Calculations with PBEsol in VASP are used to determine the share of Na replaced by Li at which NaI (rock salt) reaches an electronic permittivity of 4.3, allowing a deviation of 0.1. Calculations are available only at 0, 25, 75 and 100 %, so the answer can be given only in terms of these settings.

The search begins at 0 %, where the calculation yields 3.5.

With the first run at one end of the range producing a value that was too low, only settings lying on one side were left to examine. Of these, 75 % came next, and the result was 4.1.

The last step went in the right direction but not far enough, so the next run is made further on, at 100 %, giving 4.3.

With this value inside the tolerance, the search is complete, having taken three runs in total.